### Finding the biaxial strain in the (0001) plane that gives WTe2 (P6_3/mmc) a chosen mean nearest-neighbour distance

Task: find the biaxial strain in the (0001) plane at which WTe2 (P6_3/mmc) has a mean nearest-neighbour distance of 2.722 Å, give or take 0.001 Å. Each run uses rev-vdW-DF2 in Quantum ESPRESSO. We can only run the calculations at -4.5, -3, -1.5 and 0 %.

At 0 %, the starting point, the value is 2.743 Å.

The current value is too high. It is known that stretching a crystal usually moves its atoms apart. This points towards -1.5 %, which gives 2.735 Å.

Fit a straight line to the last two points. It meets the target at about -3.9 %. So the next run is at -4.5 %, the nearest setting, and gives 2.722 Å.

This is within the tolerance, so the search ends.

For reference, the runs are set out below in the order in which they were done.

\begin{tabular}{lr}
\hline
strain (\%) & mean nearest-neighbour distance (Å) \\
\hline
0 & 2.743 \\
-1.5 & 2.735 \\
-4.5 & 2.722 \\
\hline
\end{tabular}